Calculations with PBE, performed in GPAW 26.7.0 for one candidate at a time, are used to find which of 13 crystals of space group P4/mmm has a density of states near the Fermi level of 0.828 states/eV per atom to within 0.040 states/eV per atom. The calculations were performed on structures that had been relaxed with PBEsol beforehand. The mean atomic mass of each candidate is already known and is listed below.

| candidate | mean atomic mass (u) |
|---|---|
| NbRu | 96.99 |
| La2Ti2TeO5 | 58.11 |
| CeHfN2 | 86.66 |
| BaNb2PbO6 | 62.63 |
| HfTaPb2O6 | 86.98 |
| Ti2PtRh | 98.43 |
| IrRu | 146.64 |
| Zr2CN | 52.12 |
| TaCo6W | 89.80 |
| Zn2AuRe | 128.49 |
| GaFe6Sn | 65.44 |
| TiNbCo2 | 64.66 |
| CdFeO2 | 50.06 |

In earlier results for crystals of space group P4/mmm, the crystals with a higher mean atomic mass mostly also have a higher density of states near the Fermi level. The search makes use of this.

The first candidate is TiNbCo2, with a calculated density of states near the Fermi level of 1.042 states/eV per atom.

Since the result is too high, the search moves to a lower mean atomic mass. The candidate CdFeO2, whose mean atomic mass is 50.06 u, gives 0.826 states/eV per atom.

This result matches the target within the tolerance, so the crystal is the one being looked for. The search required two runs.